**Finding a specified density among crystals that contain molybdenum**

The question is which of 10 crystals that contain molybdenum has a density of 6.76 g/cm³, within 0.05 g/cm³. We calculate the density for one candidate at a time, with PET-MAD-S 1.6+D3(BJ) in UPET.

For every candidate, the mean atomic mass is known beforehand. It is given in the following table.

```
candidate          mean atomic mass (u)
NbReMoS6 (Cm)                        63
WMoS4 (C2/m)                         68
Mo2SeS3 (C2/m)                       61
Mo2SeS3 (P-6m2)                      61
W2Mo2Se3S5 (P3m1)                    80
MoAsBr (R3m)                         84
WMoS4 (P-3m1)                        68
Mo4Se3S5 (P3m1)                      65
Mo2SeS3 (Pmn2_1)                     61
Ba2CaMoO6 (Fm-3m)                    51
```

Earlier results for crystals that contain molybdenum show that those with a higher mean atomic mass mostly have a higher density. This guides the choice of the next candidate.

The first calculation, for Mo2SeS3 (C2/m), gives 5.46 g/cm³.

We are below the target and go to a higher mean atomic mass: the calculation for MoAsBr, with a mean atomic mass of 84 u, yields 6.76 g/cm³.

Hence this crystal is the one we set out to find, and the search ends.